Calculations with PBEsol in VASP 6.6.1 serve to find the share of Cd replaced by Zn that brings the volume per atom of CdTe (zinc blende) to 29.4 Å³, to within 0.3 Å³. Calculations are available only at 0, 25, 50, 75 and 100 %, so the answer must be chosen from these settings.

A first calculation at 25 % yields 32.5 Å³.

The value is too high so far, and the direction of change is not yet known, so 75 % is tried next. The result is 29.4 Å³. The target of 29.4 Å³ is thereby reached within the tolerance, after two runs in total.